The aim here is to find the strain along [100] under uniaxial stress at which SrCaMn2Bi4 (P4mm) attains a density of 7.68 g/cm³, to within 0.01 g/cm³. The answer comes from calculations with PET-OMat-S, run in UPET. Calculations are available only at the following settings: -2.4, -1.2, 0, +1.2 and +2.4 %.

The search begins at −2.4 %, where the result is 7.73 g/cm³. It is well established that stretching a crystal usually lowers its density. As the current result was too high, the setting 0 % was the sensible next choice, and it returned 7.68 g/cm³. That is close enough to the target of 7.68 g/cm³, so the search stops after two runs.